# Selection by effective electron mass among crystals of space group R3m

Which of 9 crystals of space group R3m has an effective electron mass of 0.109 mₑ, within 0.009 mₑ? To answer this, the effective electron mass is computed for each candidate in turn, with PBE in CP2K. For each candidate, the minimum direct gap has been determined in earlier calculations:

| candidate | minimum direct gap (eV) |
|---|---|
| Al2Ga2BP5 | 0.77 |
| Zn3Cd2SeS4 | 0.68 |
| Zn3Cd2Se2S3 | 0.70 |
| Zn3SiO5 | 1.39 |
| ZnPbTeSe | 1.34 |
| Cd5Te4Se | 0.33 |
| CdPbSe2 | 1.50 |
| Ga7As3P4 | 0.69 |
| Al4GaAs5 | 1.11 |

For crystals of space group R3m, a larger minimum direct gap has in earlier results usually been accompanied by a larger effective electron mass. The next candidate was selected accordingly.

For the first candidate, Ga7As3P4, the effective electron mass comes out as 0.054 mₑ. This result is too low, so a crystal with a larger minimum direct gap is taken next: Al2Ga2BP5, with 0.77 eV. It gives 0.220 mₑ. The straight line through the two latest results indicates a minimum direct gap of about 0.72 eV. Among those left, Zn3Cd2Se2S3, at 0.70 eV, is nearest. It yields 0.106 mₑ. Its value lies within the tolerance, and it is thus the crystal sought.